Finding the biaxial strain in the (100) plane at which Mo2SeS3 (C2/m) has the desired band gap

At what biaxial strain in the (100) plane does the band gap of Mo2SeS3 (C2/m) reach 0.647 eV, within 0.005 eV? This is determined by calculations with LDA in CP2K. The crystal structures had been relaxed beforehand with a different method, PBE+D3(BJ). Calculations are possible at -0.8, 0, +0.8 and +1.6 % and at no other settings.

Starting at 0 %, the result is 0.657 eV.

The value is too high, but a single run does not indicate the direction. A second run at +1.6 % gives 0.593 eV.

The runs at 0 % and +1.6 % lie on either side of the target. The next run, at +0.8 %, gives 0.631 eV.

The settings 0 % and +0.8 % are adjacent, and the target, 0.647 eV, falls between their results. Neither lies within the tolerance, so the search ends without a match. The nearest result is that of 0 %, 0.657 eV. Linear interpolation places the target at about +0.31 %.

The following table gives every run described so far, in order of execution.

| strain (%) | band gap (eV) |
|---|---|
| 0 | 0.657 |
| 1.6 | 0.593 |
| 0.8 | 0.631 |